Among 10 crystals of space group P-43m, we searched for one with a Debye temperature of 256.8 K to within 10.0 K. Each candidate was calculated in turn with SevenNet-l3i5 as implemented in SevenNet.

The table below gives the known mean atomic mass for each candidate.

```
candidate	mean atomic mass (u)
In4P3N	71
B4P3N	19
Al4P3N	27
Y3GaN4	49
Sc3GaN4	33
Y4Ni3PtSb4	101
Zn3CdTe4	102
Ga4P3N	48
ZnCd3O4	58
FeCu3S4	47
```

For crystals of space group P-43m, earlier results indicate that the Debye temperature is mostly lower where the mean atomic mass is higher. The choice of candidates follows this trend.

1. In4P3N was calculated first and gave a Debye temperature of 270.4 K.
2. The last result exceeded the target. We therefore moved to a higher mean atomic mass and calculated Y4Ni3PtSb4 (101 u), obtaining 254.2 K.

It is therefore the crystal that was looked for. The search required two runs.